**Finding the thickness of a film with (100) faces that gives WO3 (P4/ncc) a chosen minimum direct gap**

For WO3 (P4/ncc), we look for the thickness of a film with (100) faces at which the minimum direct gap comes to 1.435 eV, within 0.070 eV. Each run is a calculation with PBEsol in GPAW. Calculations are available only at the following settings: 5.3, 7.9, 10.5 and 13.2 Å.

The first run, at 5.3 Å, gives 2.572 eV.

Since the first run already sat at one end of the range of settings and its value was too high, the remaining candidates all lie on one side of it. Of these, 10.5 Å comes next, and it gives 1.437 eV. With this, the target of 1.435 eV is met within the tolerance, and the search is complete.